Goal: the pressure that brings the volume per atom of ZrNb5N6 (R32) to 10.44 Å³, within 0.01 Å³. Each run is a calculation with PBEsol in Quantum ESPRESSO 7.5. The calculations can be set up at 0, 1.5, 3 and 6 GPa, and at no other settings.

The first run, at 3 GPa, gives 10.53 Å³.

So far the result is too high. It is known that pressure lowers the volume per atom. That points to 6 GPa as the next setting, and it gives 10.44 Å³. This meets the target of 10.44 Å³ within the tolerance, which ends the search.